WMoTe4 (single layer): finding the biaxial strain in its plane that gives the wanted ionisation energy

At what biaxial strain in its plane does the ionisation energy of WMoTe4 (single layer) reach 4.940 eV, within 0.009 eV? We answer this with HSE06@PBE calculations in GPAW. We did not relax the structures with the same method. That step was done with PBE. Keep the available settings in mind. They are -2.4, -1.2, 0, +1.2 and +2.4 %, and nothing in between.

At 0 %, the first run gives 4.888 eV. Too low. We do not yet know which way the setting should move. A second run at -1.2 % gives 4.844 eV. The linear estimate from the last two runs is about +1.4 %. The nearest setting is +1.2 %. There we get 4.938 eV. That falls within the tolerance. We are done after three runs.